Our aim was to identify, among 14 crystals of space group P-4m2 that contain oxygen, a crystal with an elastic constant C13 of 52.55 GPa to within 3.00 GPa. Each candidate's elastic constant C13 was calculated in turn with PET-OMat-S in UPET. The mean nearest-neighbour distance of each candidate is known from earlier calculations and is listed in the table below.

| candidate | mean nearest-neighbour distance (Å) |
|---|---|
| Zr2HfWO8 | 2.11 |
| Zn3CdO4 | 2.03 |
| Hf3WO8 | 2.10 |
| ZrNbO4 | 2.08 |
| Hf4TiSi2GeO16 | 1.78 |
| CdCuO2 | 2.04 |
| Ti3VO8 | 1.95 |
| Cu3SnO | 2.26 |
| ZrHf4TiSi2O16 | 1.82 |
| ZrHf2WO8 | 2.11 |
| La2O3 | 2.42 |
| Zr3WO8 | 2.12 |
| Zr2HfNbO8 | 2.07 |
| Hf4Ti2SiGeO16 | 1.82 |

Within crystals of space group P-4m2 that contain oxygen, earlier results show the mean nearest-neighbour distance and the elastic constant C13 moving in opposite directions for the most part, with a larger mean nearest-neighbour distance mostly meaning a lower elastic constant C13, and this informed the order of the search. Our starting point was Zr2HfWO8, for which the calculation gave 62.16 GPa. This is too high, so we turned next to a crystal with a larger mean nearest-neighbour distance, namely Zr3WO8, whose mean nearest-neighbour distance is 2.12 Å. It gave 62.66 GPa. With Zr3WO8, the result moved away from the target instead of toward it, a reminder that the mean nearest-neighbour distance does not decide everything. The search continued. With the value above the target, we moved to Cu3SnO, whose mean nearest-neighbour distance of 2.26 Å is larger, and found 71.54 GPa. The calculation for Cu3SnO did not follow the rule of thumb and led away from the target, so the mean nearest-neighbour distance cannot be the whole story. We pressed on with the remaining candidates. Since the value lay above the target, the next candidate was La2O3, which has a larger mean nearest-neighbour distance of 2.42 Å, and its calculation returned 51.85 GPa. With this result the sought crystal had been found, and no further candidates were examined.